The task is to identify which of 8 crystals of space group P2/m reaches a degree of spin polarisation near the Fermi level of 75.49 % within 1.00 %. Calculations with PBE+D3(BJ) in the unnamed plane-wave code treat one candidate at a time.

The volume per atom of the candidates, as obtained in earlier calculations, is summarised in the following table.

```
candidate  volume per atom (Å³)
ZrVS4                     18.83
CoNiO4                    10.03
VSnS4                     19.51
VPtS4                     17.39
FeCoO4                    10.35
TiVTe4                    24.43
HfVS4                     18.83
VPtSe4                    20.04
```

Within crystals of space group P2/m, earlier results link a larger volume per atom to a smaller value of degree of spin polarisation near the Fermi level in most cases. The candidates are chosen accordingly.

1. The first candidate is VPtSe4, with a degree of spin polarisation near the Fermi level of 60.64 %.
2. Too low a value calls for a smaller volume per atom, so VPtS4 (17.39 Å³) follows. It gives 75.19 %.

With this result the search for a crystal matching 75.49 % is complete.